**Tuning ZrHf7N8 (P-6m2) to a chosen density by varying the biaxial strain in the (10-10) plane**

We want to find the biaxial strain in the (10-10) plane that brings the density of ZrHf7N8 (P-6m2) to 13.034 g/cm³, give or take 0.030 g/cm³, using MACE-MPA-0 in MACE 0.3.16. Runs can be done at -2, -1, 0, +1 and +2 %, but not at any setting in between or beyond.

We start at 0 % and get 12.841 g/cm³. Physics helps here: stretching a crystal usually lowers its density. As the current value is too low, we move to -1 %. The result is 13.015 g/cm³. This result is close enough, so no further runs are needed.